The question is at which biaxial strain in the (001) plane the elastic constant C11 of SnO2 (rutile) reaches 253.64 GPa, within 1.00 GPa. I answered it with calculations using PBEsol in Quantum ESPRESSO. As for the grid, it covers -2.4, -1.6, -0.8 and 0 % and nothing in between, since no other settings could be run.

Starting at 0 %, the result is 226.70 GPa. With the first run at the end of the range already too low, the search could only move one way. Running -0.8 % gave 237.69 GPa. Drawing a straight line through the last two points puts the target near -1.96 %. At -1.6 %, the closest setting available, the result is 248.62 GPa. Since the change was in the right direction but too small, -2.4 % comes next, with 254.29 GPa. That matches 253.64 GPa within tolerance, so the search is done. To hit 253.64 GPa exactly, interpolation between runs suggests about -2.308 %.